Which of 11 films that contain phosphorus has a work function of 3.3 eV, within 0.1 eV? The work function is calculated for one candidate at a time with r2SCAN in VASP 6.6.1. Earlier calculations give the following mean nearest-neighbour distances for the candidates.

```
candidate        crystal structure    film  mean nearest-neighbour distance (Å)
KNi2Sb2P2(100)                Immm  12.6 Å                                 2.42
AlP(11-20)               NiAs type   8.9 Å                                 2.42
B6P(10-11)                    R-3m   9.5 Å                                 1.75
In3AsP2(100)                I4/mmm   3.9 Å                                 2.56
SrSnP(100)                  P4/nmm   8.6 Å                                 2.63
NiP2(001)                     C2/c   7.3 Å                                 2.17
AlGeP(11-20)                  P3m1   5.9 Å                                 2.35
CoWP(001)                     Pnma   6.7 Å                                 2.23
TaNbP2(010)                   Pmm2  11.6 Å                                 2.48
TaNb3As2P2(010)                 Cm   6.8 Å                                 2.48
TaP(110)                    I4_1md   5.9 Å                                 2.46
```

For films that contain phosphorus, earlier results indicate that the work function mostly falls as the mean nearest-neighbour distance rises: a larger mean nearest-neighbour distance usually means a smaller work function. This informs the selection.

Starting with AlGeP(11-20), the result is 5.2 eV.

The value is too high. SrSnP(100) is calculated next, because its mean nearest-neighbour distance of 2.63 Å is larger. The result is 3.3 eV.

This meets the target of 3.3 eV within the tolerance, so the crystal is the one looked for.